Finding the biaxial strain in its plane at which ZnCl2 (single layer) reaches the wanted mean nearest-neighbour distance

Using r2SCAN+D3(BJ) in GPAW, we search for the biaxial strain in its plane at which the mean nearest-neighbour distance of ZnCl2 (single layer) equals 2.4459 Å within 0.0020 Å. Calculations can be run at -2, -1, 0, +1 and +2 % and at no other settings.

The first run, at 0 %, gives 2.4545 Å. It is known that stretching a crystal usually moves its atoms apart. With the value too high, the next setting is -1 %, and it gives 2.4454 Å. That lies within tolerance of the target of 2.4459 Å. The search ends after two runs. Interpolated between runs, exactly 2.4459 Å corresponds to about -0.95 %.